### Share of Se replaced by Te as a control on the band gap of Mo4Se3S5 (Pm)

The aim is to find the share of Se replaced by Te at which Mo4Se3S5 (Pm) attains a band gap of 0.32 eV, to within 0.02 eV. Calculations with PBE in FLEUR provide the answer. A prior relaxation with PBE+D3(BJ) supplies the crystal structures for these calculations. We restrict the runs to 0, 33.3, 66.7 and 100 %, and no intermediate settings are computed.

We begin at 33.3 % and obtain 0.45 eV. The first value is too high, but the way down is not yet clear. A run at 0 % gives 0.62 eV. A straight line through the last two runs reaches the target at about 59 %. The nearest available setting is 66.7 %, and it gives 0.31 eV. This is within the tolerance of the target value, so the search ends.

The runs discussed above appear in order in the following table.

| share replaced (%) | band gap (eV) |
|---|---|
| 33.3 | 0.45 |
| 0 | 0.62 |
| 66.7 | 0.31 |